**Share of P replaced by Sb as a control on the lattice parameter c of GaInP2 (R3m)**

This search targets a lattice parameter c of 21.0259 Å, within 0.1000 Å, for GaInP2 (R3m). The variable is the share of P replaced by Sb, and PBE calculations in the unnamed plane-wave code supply each value. Only the settings 0, 25, 50, 75 and 100 % enter the calculations, so the answer must come from among them.

A first run at 75 % returns 21.6404 Å. The first value is too high, but the way down is not yet clear. A run at 25 % gives 20.4703 Å.

The linear estimate from the last two runs points to about 49 %. We run the nearest available setting, 50 %, and obtain 21.0102 Å. The value now falls within the tolerance, which ends the search after three runs.